The aim is to find which of 11 crystals that contain tellurium has an effective electron mass of 0.510 mₑ, to within 0.020 mₑ. The effective electron mass is calculated with r2SCAN in the unnamed plane-wave code, one candidate at a time. For each candidate, the minimum direct gap is already known from previous calculations and is tabulated below.

```
candidate    structure  minimum direct gap (eV)
Zn3Te2Se          P3m1                    1.097
Zn6TeS5             C2                    2.180
Pb8Te4SeS3        R-3m                    0.870
Cs2BiSbTe4        C2/m                    1.540
Mg4TeS3             Pm                    2.728
Mg5Hg2Te6Se       Imm2                    1.657
Zn6TeSe5          P3m1                    0.997
Zn2PbTe2Se          Cm                    1.218
ZnTe2O5           Pbcn                    2.717
Zn2TeSe           P3m1                    1.006
LiPTeO6           Imma                    2.740
```

Among crystals that contain tellurium, a larger minimum direct gap has mostly gone with a larger effective electron mass in earlier results, and the choice of candidates is guided by this.

Beginning with Zn3Te2Se, the result is 0.130 mₑ.

This is too low, so the next candidate has a larger minimum direct gap: Zn6TeS5, with 2.180 eV. It gives 0.185 mₑ.

That falls short, so the next candidate is Mg4TeS3, with a larger minimum direct gap of 2.728 eV. The calculation gives 0.261 mₑ.

Too low, so the search moves to a larger minimum direct gap. LiPTeO6, at 2.740 eV, yields 0.509 mₑ.

This is the crystal sought, as its value is close enough to 0.510 mₑ.